The aim is to find the biaxial strain in the (100) plane at which Si2GeSnO8 (C2) has an in-plane stress of -0.926 GPa, within 0.100 GPa. Method: MACE-MPA-0 in MACE 0.3.16. Calculations can be done at -2.4, -1.2, +1.2 and +2.4 % and at no other setting.

First run: +2.4 %, result 1.081 GPa. The current value is too high. It is known that more stretching needs more tensile stress. This points to +1.2 %, and the run there gives 0.515 GPa. The last two results, joined by a straight line, hit the target at about -1.9 %. A run at -2.4 %, the nearest setting, gives -0.915 GPa. Close enough to the target. Search finished after three runs.